Determination of the pressure yielding a specified lattice parameter c for Y2ScAlO6 (P-6m2)

For Y2ScAlO6 (P-6m2), the pressure that brings the lattice parameter c to 11.848 Å within 0.010 Å was sought through calculations with SevenNet-l3i5 in SevenNet. Runs are restricted to the settings 0, 3, 6 and 9 GPa.

The calculation at 9 GPa, the first of the series, gave 11.719 Å. The result up to this point was too low. This, together with the fact that pressure usually shortens the lattice parameters, led to 3 GPa being calculated next, and 11.845 Å was obtained. This result is within the tolerance, so the search was concluded.